The aim is the pressure that brings the volume per atom of BaSe (rock salt) to 34.05 Å³, within 0.06 Å³. Calculations with PBEsol in Quantum ESPRESSO answer this. Computations were restricted to 0, 0.5, 1 and 1.5 GPa.

The calculation at 0 GPa comes first and gives 35.26 Å³. The value so far is too high. Since pressure lowers the volume per atom, the next setting is 1 GPa, which gives 34.44 Å³. A linear estimate from the last two runs puts the target at about 1.48 GPa. The nearest setting available is 1.5 GPa, which gives 34.07 Å³. This meets the target within tolerance, which ends the search.